This page tracks a search: what pressure brings the Fermi velocity of TaNbC2 (P-6m2) to 6.006 ×10⁵ m/s, to within 0.020 ×10⁵ m/s? The calculations use PBEsol in FLEUR. We take the structures from an earlier relaxation with PBE. We can run the calculations only at 0, 5, 10 and 20 GPa.

At 0 GPa, the first calculation yields 5.922 ×10⁵ m/s.

Our first run sits at an extreme setting, and its value comes out too low. Only settings on one side remain, so we try 5 GPa next, which gives 6.008 ×10⁵ m/s. This meets the target of 6.006 ×10⁵ m/s within the tolerance, which ends the search after two runs.